## Search of crystals of space group C2 for a set value of volume per atom

Calculations with r2SCAN in the unnamed plane-wave code are used to find, among 8 crystals of space group C2, one whose volume per atom is 28.8 Å³ within 0.2 Å³. Candidates are taken one at a time.

For every candidate, the mean atomic mass is known in advance:

| candidate | mean atomic mass (u) |
|---|---|
| Si3Ge3N8 | 29.59 |
| ZrTiSi2Ge2 | 56.75 |
| Mg3ZnTe2Se2 | 68.93 |
| CdSi2SnO7 | 36.30 |
| LaYNb2O8 | 45.13 |
| YSc4GaN6 | 35.21 |
| YSc4InN6 | 38.97 |
| YSc4AlN6 | 31.65 |

The choice is guided by earlier results for crystals of space group C2: within that group, those with a higher mean atomic mass mostly show a larger volume per atom.

The search starts with YSc4InN6, which gives 12.1 Å³.

Too low, so the search moves to a higher mean atomic mass. Mg3ZnTe2Se2, at 68.93 u, yields 28.7 Å³.

The crystal sought has therefore been found, after two runs.